Tuning the minimum optical phonon frequency of HfSiO4 (Cmmm) by biaxial strain in the (001) plane

Using PET-MAD-S 1.6 in UPET, we looked for the biaxial strain in the (001) plane at which the minimum optical phonon frequency of HfSiO4 (Cmmm) comes to 140.23 cm⁻¹, allowing a deviation of 1.00 cm⁻¹. The available runs are restricted to -1.2, 0, +1.2 and +2.4 %, and intermediate settings were not computed.

At +1.2 %, the starting point, the result is 157.61 cm⁻¹.

As the result is too high and the direction is not yet known, a second run at -1.2 % followed, giving 140.23 cm⁻¹. With this the target of 140.23 cm⁻¹ is met within the tolerance, and the search is complete.